# Tuning the static permittivity of AlAs (zinc blende) by share of As replaced by P

The share of As replaced by P is varied until the calculated static permittivity of AlAs (zinc blende) comes within 0.1 of 10.9. All runs use PBEsol in VASP 6.6.1. No settings other than 0, 16.7, 66.7, 83.3 and 100 % are accessible to calculation.

The search begins at 83.3 %, where the result is 10.7. With the value too low and the trend unknown, the next run is placed at 100 %, giving 10.5.

The straight line through the two most recent points crosses the target at about 67 %. A run at 66.7 %, the nearest available setting, gives 10.9. This satisfies the tolerance. In total the search comprised three runs.

The table below lists each run in the sequence in which it was performed.

```
share replaced (%)	static relative permittivity
83.3	10.7
100	10.5
66.7	10.9
```